We searched among 13 films with (001) faces that contain oxygen for one with an ionisation energy of 3.63 eV, within 0.10 eV, calculating the ionisation energy of one candidate at a time with PBE in VASP. The table below lists the mean nearest-neighbour distance of each candidate, taken from earlier calculations.

| candidate | crystal structure | film | mean nearest-neighbour distance (Å) |
|---|---|---|---|
| Ag2CO3(001) | P2_1/m | 10.0 Å | 1.581 |
| TiO2(001) | P4_2/mnm | 4.5 Å | 1.881 |
| ZrSiO4(001) | I4_1/a | 10.6 Å | 1.745 |
| NaBiO2(001) | C2/c | 7.2 Å | 2.217 |
| Ag2SO4(001) | Fddd | 6.1 Å | 1.707 |
| Ti3Se2O4(001) | – | 7 Å, Se at the surface | 2.056 |
| MgWO4(001) | P2/c | 7.5 Å | 1.859 |
| Ba2SnO4(001) | I4/mmm | 20.2 Å | 2.278 |
| La2SO6(001) | C2/c | 16.1 Å | 1.868 |
| Si2Ge3O10(001) | – | 7 Å, Si at the surface | 1.767 |
| SrCuO2(001) | Cmcm | 8.0 Å | 2.044 |
| GeO2(001) | P4_2/mnm | 8.7 Å | 1.839 |
| Ba2HfO4(001) | I4/mmm | 6.8 Å | 2.324 |

Among films with (001) faces that contain oxygen, earlier results showed that the ionisation energy was mostly lower where the mean nearest-neighbour distance was larger. The search followed this trend.

The first candidate was NaBiO2(001), whose ionisation energy came out as 4.37 eV.

The last value exceeded the target, so Ba2HfO4(001), with its larger mean nearest-neighbour distance of 2.324 Å, was calculated next, giving 3.56 eV.

The value was close enough to 3.63 eV, and the search stopped with this crystal.